The aim is to find, among 15 crystals that contain nitrogen, one with a band gap of 2.847 eV, to within 0.100 eV. Candidates are calculated one after another with r2SCAN, using the unnamed plane-wave code. These values rest on structures relaxed earlier with PBEsol. Each candidate's mean atomic mass is known beforehand:

```
candidate   structure  mean atomic mass (u)
WMo2N3           C2/m                    70
GaInC3N6          R3c                    28
Sc3In2N5         C2/m                    43
InBSbN           P3m1                    65
B2PN               Cm                    17
ZrSn2N4            Pm                    55
GaBAsN           P3m1                    42
ZrW3N4           C2/m                    87
GaInAsN          Pmm2                    68
HfSi3Ge2N8         Pm                    37
Sc4GaInN6          Pm                    37
GaInAsN        Pmc2_1                    68
SiGe5N8            Pm                    36
Sc2Al3GaN6       C2/m                    27
TiSiN2O            Cc                    24
```

To choose among the candidates, we use what earlier results show for crystals that contain nitrogen: a higher mean atomic mass mostly comes with a smaller band gap.

The first candidate is GaInAsN (Pmm2), with a band gap of 0.000 eV.

Below the target. Next is TiSiN2O, with a mean atomic mass of 24 u, which is lower. The calculation gives 2.869 eV.

So this crystal meets the target 2.847 eV, and no further candidates need to be checked.